Crystals of three elements: selecting by elastic constant C44

Search among 11 crystals of three elements for an elastic constant C44 of 68.02 GPa, within 3.00 GPa. Each elastic constant C44 is calculated separately, with MACE-MPA-0 in MACE 0.3.16. We start from known values. Earlier calculations give the following mean nearest-neighbour distance for the candidates:

```
candidate  structure  mean nearest-neighbour distance (Å)
CoMoGe         P-62m                                 2.43
HoOs2Ge2      I4/mmm                                 2.62
Zn2Fe3Ni5     P4/mmm                                 2.52
Ba3GaO         Pm-3m                                 2.96
TiAlN2          P3m1                                 1.93
CsAlS2         Fd-3m                                 2.73
Si12SnC3        P3m1                                 2.12
Ni2AgSn      Heusler                                 2.68
Ta3Mn3Sn2      P-6m2                                 2.81
GaRu3Ge2      P6/mmm                                 2.55
Hf2V2N3          R3m                                 2.13
```

Earlier data on crystals of three elements help here. Those with a larger mean nearest-neighbour distance tend to have a lower elastic constant C44. So the mean nearest-neighbour distance points to the next candidate.

1. Ta3Mn3Sn2 is calculated first. It gives 26.11 GPa.
2. Too low. Next comes a crystal with a smaller mean nearest-neighbour distance, Zn2Fe3Ni5 (2.52 Å). Result: 108.56 GPa.
3. From the last two results, a straight line gives a mean nearest-neighbour distance of about 2.66 Å. The candidate Ni2AgSn, at 2.68 Å, is nearest. It gives 70.41 GPa.

The tolerance is met, so this is the crystal we wanted.